### Tuning the volume per atom of SiGeSn2O8 (Cmm2) through the biaxial strain in the (001) plane

The aim of this part of the work was to locate the biaxial strain in the (001) plane for which the volume per atom of SiGeSn2O8 (Cmm2) equals 10.51 Å³ within a tolerance of 0.02 Å³. The calculations were carried out with rigid-ion Morse in LAMMPS 22 Jul 2025. Since runs are possible only at -1, 0, +1 and +2 %, the answer is restricted to these values.

We began at 0 %, where the calculation yields 10.35 Å³.

It is known that stretching a crystal usually gives it more volume. As the current result was too low, this pointed to +1 % as the next setting, and the run there gave 10.50 Å³.

This value lies within the tolerance, so the search was complete after two runs.